### Finding the biaxial strain in the (001) plane that gives Mn2SeO (P-4m2) its wanted maximum atomic spin moment

The aim is to find the biaxial strain in the (001) plane at which Mn2SeO (P-4m2) attains a maximum atomic spin moment of 3.77 μB, to within 0.01 μB. Calculations with PBEsol in VASP provide the answer. We restrict the runs to -2, -1, 0, +1 and +2 %, and no intermediate settings are computed.

We begin at 0 % and obtain 3.71 μB.

We need a second point to find the direction, as the result is too low. At +2 %, the calculation yields 3.77 μB.

This meets the target of 3.77 μB within the tolerance, so no further runs are needed.